The aim here is to find the share of Sn replaced by Ge for which SrCaSn (Pnma) has a lattice parameter a of 8.32 Å, to within 0.02 Å. Calculations were carried out with UPET at the PET-OMat-S level. Runs are available at 0, 25, 50, 75 and 100 % and at no other settings.

The first run, at 0 %, gives 8.42 Å. Since the first run was made at an extreme setting and the value obtained was too high, the remaining settings all lie on one side. Of these, 25 % is the next, and it gives 8.35 Å. The last step went in the right direction but not far enough, so the next run was made further on, at 50 %. It gives 8.27 Å. Settings 25 % and 50 % are adjacent among those available, and the target of 8.32 Å lies between their results, yet neither result falls within the tolerance. The closer of the two is 25 %, with 8.35 Å. A linear interpolation between the two results reaches the target at about 34 %.